# Finding a crystal with a chosen longitudinal speed of sound among crystals of two elements

Among 10 crystals of two elements, we are looking for one whose longitudinal speed of sound is 5.07 km/s, to within 0.08 km/s. Each candidate is calculated in turn with PET-OMat-S in UPET.

Earlier calculations give us a starting point: the mean nearest-neighbour distance of each candidate, shown in the table below.

| candidate | structure | mean nearest-neighbour distance (Å) |
|---|---|---|
| Co4Ag | C2 | 2.42 |
| CaSn3 | Cu3Au type | 3.38 |
| ZrHf3 | P-6m2 | 3.13 |
| Ag2F | CdI2 type | 2.50 |
| CoCu3 | Pmm2 | 2.49 |
| VFe | CsCl type | 2.49 |
| Co2Cu | I4/mmm | 2.45 |
| Ge3C | C2/m | 1.95 |
| Y2Se3 | Immm | 2.86 |
| AlSb | zinc blende | 2.70 |

Earlier results show that, for crystals of two elements, the longitudinal speed of sound is mostly lower where the mean nearest-neighbour distance is larger. This is the rule we use to pick candidates. The first candidate is Y2Se3, and its longitudinal speed of sound comes out at 3.90 km/s. That is too low, so next we take a crystal with a smaller mean nearest-neighbour distance: Co2Cu, whose mean nearest-neighbour distance is 2.45 Å. It gives 5.50 km/s. Drawing a straight line through the last two results, we expect the target near a mean nearest-neighbour distance of 2.56 Å. The closest remaining candidate is Ag2F, at 2.50 Å, which gives 3.53 km/s. Too low. The next candidate should have a smaller mean nearest-neighbour distance, so we pick CoCu3, with 2.49 Å, and get 5.08 km/s. With that, this crystal meets the target of 5.07 km/s, and no further candidates need checking.